Screening crystals of two elements for a target minimum direct gap

Which of 11 crystals of two elements has a minimum direct gap of 4.77 eV, within 0.40 eV? The minimum direct gap is calculated for one candidate at a time with HSE06 in PySCF. The crystal structures were relaxed with LDA before these calculations. For each candidate, the table gives the known mean atomic mass.

```
candidate    structure  mean atomic mass (u)
SiGe3             P3m1                 61.49
PbTe         rock salt                167.40
SiGe3             C2/m                 61.49
LiF          rock salt                 12.97
LiF           wurtzite                 12.97
SiSn              R-3m                 73.40
LiF        zinc blende                 12.97
Cu2O             Pn-3m                 47.70
InSb       zinc blende                118.29
GeO2             Fd-3m                 34.88
Si3Ge             R-3m                 39.22
```

Among crystals of two elements, a higher mean atomic mass has mostly gone with a smaller minimum direct gap in earlier results, and the search uses this as a guide.

A first calculation, for LiF (rock salt), yields a minimum direct gap of 12.18 eV. Too high. Moving to a higher mean atomic mass, the next choice is SiSn (73.40 u), which yields 1.12 eV. According to a straight line through the last two results, the target corresponds to a mean atomic mass near 53.46 u. Cu2O, whose mean atomic mass of 47.70 u is closest among those left, yields 1.78 eV. With the value below the target, GeO2 is tried next for its lower mean atomic mass of 34.88 u. The result is 4.81 eV. The target of 4.77 eV is met within the tolerance by this crystal, and no further candidates are needed.